Locating the strain along [11-20] under uniaxial stress at which Si2GeSn (P3m1) attains a given transverse strain

A series of PBE calculations in CP2K was undertaken to establish the strain along [11-20] under uniaxial stress at which the transverse strain of Si2GeSn (P3m1) lies within 0.03 % of −0.15 %. The runs are restricted to -1.6, -0.8, +0.8 and +1.6 %, and no other settings are available.

The initial run was made at −0.8 % and produced 0.16 %.

It is established that a crystal that is stretched in one direction usually shrinks across it. Given that the value so far is too high, the next setting to examine is +1.6 %, and its result is −0.31 %.

A straight line through the last two runs reaches the target at about +0.78 %. The nearest available setting is +0.8 %, which gave −0.15 %.

This lies within the tolerance of the target, and the search is concluded after three runs.